## Which of the crystals that contain cerium has the wanted volume per atom

We look for a crystal among 9 crystals that contain cerium with a volume per atom of 15.02 Å³, to within 0.60 Å³. Each candidate is calculated separately, using PBE in GPAW.

Each candidate's mean atomic mass is known in advance. The values are:

| candidate | mean atomic mass (u) |
|---|---|
| CeTeO (half-Heusler) | 94.57 |
| CeTi2Si2Sb (P4mm) | 68.96 |
| CeLuSn6 (P4/mmm) | 128.42 |
| CePdBi (half-Heusler) | 151.84 |
| CeB6 (Pm-3m) | 29.28 |
| LaCeH6 (R-3m) | 35.63 |
| CeTi2Ga2Sb (P4mm) | 82.84 |
| CeCuAgGe2 (I-4m2) | 91.36 |
| CeTi2Sn2Sb (P4mm) | 99.17 |

Among crystals that contain cerium, a higher mean atomic mass has mostly gone with a larger volume per atom in earlier results, and the search uses this to choose the next candidate.

The first candidate is CeTeO, and its volume per atom comes out as 25.46 Å³. The result is above the target. We move to a crystal with a lower mean atomic mass, CeB6 at 29.28 u, and obtain 9.97 Å³. That is too low, so the next candidate has a higher mean atomic mass: CeTi2Si2Sb, with 68.96 u. It gives 20.61 Å³. The linear estimate from the last two results is a mean atomic mass of about 48.11 u. We take LaCeH6, the nearest candidate left with 35.63 u, and obtain 10.41 Å³. At this point the search has run out of useful candidates. Based on what we have computed and on the rule we followed, the wanted crystal should have its mean atomic mass somewhere between 35.63 u and 68.96 u. None of the remaining candidates does. The closest we came was LaCeH6, with 10.41 Å³.